The question is which of 13 crystals of space group Pm-3n has a density of 8.312 g/cm³, within 0.200 g/cm³. It is answered by calculating the density of the candidates one by one, with PET-OMAD-S in UPET. The table below gives the known mean atomic mass of all candidates.

```json
[
  {"candidate": "Cr3Ge", "mean atomic mass (u)": 57},
  {"candidate": "Nb3Sb", "mean atomic mass (u)": 100},
  {"candidate": "V3Co", "mean atomic mass (u)": 53},
  {"candidate": "Nb3Rh", "mean atomic mass (u)": 95},
  {"candidate": "Zr3Au", "mean atomic mass (u)": 118},
  {"candidate": "Cr3Si", "mean atomic mass (u)": 46},
  {"candidate": "Ti3Pt", "mean atomic mass (u)": 85},
  {"candidate": "V3As", "mean atomic mass (u)": 57},
  {"candidate": "Ga3Pt", "mean atomic mass (u)": 101},
  {"candidate": "V3Si", "mean atomic mass (u)": 45},
  {"candidate": "PtMo3", "mean atomic mass (u)": 121},
  {"candidate": "Nb3Al", "mean atomic mass (u)": 76},
  {"candidate": "Cr3Sn", "mean atomic mass (u)": 69}
]
```

For crystals of space group Pm-3n, the mean atomic mass and the density have mostly risen together in earlier results: a higher mean atomic mass went with a higher density. The next candidate is chosen on this basis.

The search is started with Cr3Si. Its density comes out as 6.866 g/cm³.

This result is too low, so a crystal with a higher mean atomic mass is chosen next: Cr3Sn, whose mean atomic mass is 69 u. It gives 8.624 g/cm³.

This result is too high, so a crystal with a lower mean atomic mass is chosen next: Cr3Ge, whose mean atomic mass is 57 u. It gives 8.182 g/cm³.

This result lies within the tolerance, and the search among the crystals is stopped here after three runs.